Among 14 crystals that contain sulfur, we look for one with a minimum direct gap of 0.7 eV within 0.1 eV, calculating the minimum direct gap with PBE in FLEUR for one candidate at a time. The crystal structures come from an earlier relaxation with r2SCAN.

The mean atomic mass of each candidate is already known and appears in the following table.

```
candidate         mean atomic mass (u)
ZnS (P6_3mc)                     48.72
CdHgS2 (R3m)                     94.28
PtS (P4_2/mmc)                  113.57
Li3SbS4 (I-43m)                  33.85
ZnS (wurtzite)                   48.72
MgCd2S3 (P6_3mc)                 57.55
Na4SeS (P4/mmm)                  33.83
Rb4TeS (R-3m)                    83.59
Pb5Se3S2 (C2/m)                 133.70
Pb5SeS4 (C2/m)                  124.32
ZnCdSeS (Pm)                     72.21
CdS (wurtzite)                   72.23
TlS (I4/mcm)                    118.22
HfSnSO2 (P4/mmm)                 72.25
```

Earlier results for crystals that contain sulfur show that those with a higher mean atomic mass mostly have a smaller minimum direct gap. This guides the choice of candidates. Our first calculation, for ZnS (wurtzite), gives a minimum direct gap of 2.2 eV. This is too high, so we turn to a crystal with a higher mean atomic mass: PtS, with 113.57 u, which gives 0.5 eV. Drawing a straight line through the two latest results, we expect the target at a mean atomic mass of about 105.94 u. We take CdHgS2, at 94.28 u the closest left, and obtain 0.2 eV. With CdHgS2, the search moves away from the target instead of toward it, so the mean atomic mass is not the only factor. We continue with HfSnSO2, whose mean atomic mass is lower at 72.25 u, because the last result is too low. This yields 0.7 eV. The value lies within the tolerance, so this is the crystal in question and no further candidates need checking.